## Setting share of Ga replaced by In so that Al2Ga2AsP3 (Amm2) has the wanted lattice parameter c

Which share of Ga replaced by In gives Al2Ga2AsP3 (Amm2) a lattice parameter c of 11.2284 Å, within 0.0060 Å? Each run is a GFN1-xTB calculation in tblite. The available settings are 0, 25, 50 and 75 %, and no runs can be made at other values.

The first run, at 75 %, gives 11.2848 Å.

With the first run at one end of the range and its value too high, there is only one direction left to search. 50 % comes next and yields 11.2434 Å.

Not far enough yet. 25 %, further on, yields 11.2155 Å.

No setting meets the tolerance. The target of 11.2284 Å lies between the results for 25 % and 50 %, two neighbouring settings, but neither is close enough. The closer one is 25 %, at 11.2155 Å. A straight line between the two results reaches 11.2284 Å at about 37 %.